Target Drude plasma energy of Al3Cu2 (P-3m1) by varying the biaxial strain in the (0001) plane

At which biaxial strain in the (0001) plane does the Drude plasma energy of Al3Cu2 (P-3m1) reach 6.373 eV, within 0.010 eV? Calculations with PBEsol in GPAW answer this. The possible settings are -2, -1, 0, +1 and +2 %, and no others.

The run at 0 % comes first and gives 6.228 eV. That is too low, and one run does not show which way to go, so a second run follows at −1 %. It gives 6.290 eV. A straight line through the last two runs reaches the target near −2.3 %. The nearest available setting, −2 %, gives 6.377 eV. The target, 6.373 eV, is met within tolerance, and the search ends.

In order of execution, the runs were as follows.

\begin{tabular}{lr}
\hline
strain (\%) & Drude plasma energy (eV) \\
\hline
0 & 6.228 \\
-1 & 6.290 \\
-2 & 6.377 \\
\hline
\end{tabular}